We seek the share of Te replaced by Se at which the volume per atom of NbBiTe4 (Pmn2_1) equals 26.2 Å³ to within 0.2 Å³. The calculations use PBE+D3(BJ) as implemented in GPAW 26.7.0. Runs are limited to 0, 25, 62.5, 87.5 and 100 %, and no intermediate settings are available.

The initial calculation at 62.5 % yields 27.6 Å³. The value exceeds the target. Since one run alone does not indicate the direction, we try 100 % next and obtain 25.5 Å³.

A linear estimate from the last two results places the target near 88 %. We therefore run at 87.5 %, the closest available setting, and obtain 26.2 Å³. This lies within the tolerance, and the search is complete after three runs in total.